Among 15 crystals of space group Pmm2 that contain iridium, which one has a shear modulus of 79 GPa, within 4 GPa? We calculate the shear modulus one candidate at a time with MACE-MPA-0 in MACE 0.3.16. To start with, this is the mean nearest-neighbour distance of each candidate from earlier calculations:

```
candidate   mean nearest-neighbour distance (Å)
Al4Ni2CuIr                                 2.50
NiIrSi2                                    2.37
Al4Ni2RhIr                                 2.51
NiIrSiGe                                   2.44
NbMnNiIr                                   2.64
NbPtIrW                                    2.76
PtIrW2                                     2.75
Al4Ni2PtIr                                 2.51
NiIrW2                                     2.68
TaPtIrW                                    2.77
PtIrWMo                                    2.74
AgPt2IrMo4                                 2.73
Ir5Re3                                     2.71
Ni3Ir                                      2.55
Co2AgIr                                    2.55
```

For crystals of space group Pmm2 that contain iridium, earlier results show that the mean nearest-neighbour distance and the shear modulus mostly rise together, with a larger mean nearest-neighbour distance going along with a higher shear modulus, and that guides the search. First up is AgPt2IrMo4, which gives 106 GPa. The value lies above the target. A crystal with a smaller mean nearest-neighbour distance should help, so NbMnNiIr (2.64 Å) is next, giving 82 GPa. So this is the crystal we were looking for.